### The biaxial strain in the (0001) plane at which AlInP2 (P3m1) reaches the volume per atom I was after

At which biaxial strain in the (0001) plane does the volume per atom of AlInP2 (P3m1) come to 23.38 Å³, within 0.05 Å³? I tried to answer this with PBEsol calculations in VASP. The settings available to me were limited to -1.6, -0.8, 0, +0.8 and +1.6 %.

My first run, at 0 %, gives 22.81 Å³.

So far the value was too low. It is well established that stretching a crystal usually gives it more volume, so the next setting to try was +1.6 %, and it gave 23.35 Å³.

This falls within the tolerance, and I stopped there.